For GaP (zinc blende), the lattice parameter a should reach 5.8169 Å, give or take 0.0300 Å. The setting varied is the share of P replaced by Sb, and each run uses HSE06 in the unnamed plane-wave code. Runs are available only at the following settings: 0, 25, 50, 75 and 100 %.

Starting at 100 %, the calculation gives 6.1395 Å.

A first run at the edge of the range gave too high a value. There is nothing further out to try, so the search moves inward to 50 %, which yields 5.8015 Å.

That is within the tolerance, so the search ends here.